Suppose we need the mean nearest-neighbour distance of Zn3TeS2 (I-4m2) to be 2.434 Å, within 0.001 Å. We find the biaxial strain in the (001) plane that achieves this by calculating with SevenNet-0 in SevenNet 0.13.0 at one setting after another. Keep in mind that the search is limited to the settings -4.5, -3, -1.5 and 0 %, because runs can only be carried out at these.

The first run, at -3 %, gives 2.417 Å. The result so far is too low. Since stretching a crystal usually moves its atoms apart, the next setting should lie on the side that corrects this, so we ran -1.5 %, which gave 2.425 Å. Drawing a straight line through the last two results, we expect the target near +0.2 %. We take the closest setting we can, 0 %, and get 2.434 Å. This result meets the target within the tolerance, so we stopped the search at this point.

To see the runs side by side, the table below gives each of them in the order it was carried out.

| strain (%) | mean nearest-neighbour distance (Å) |
|---|---|
| -3 | 2.417 |
| -1.5 | 2.425 |
| 0 | 2.434 |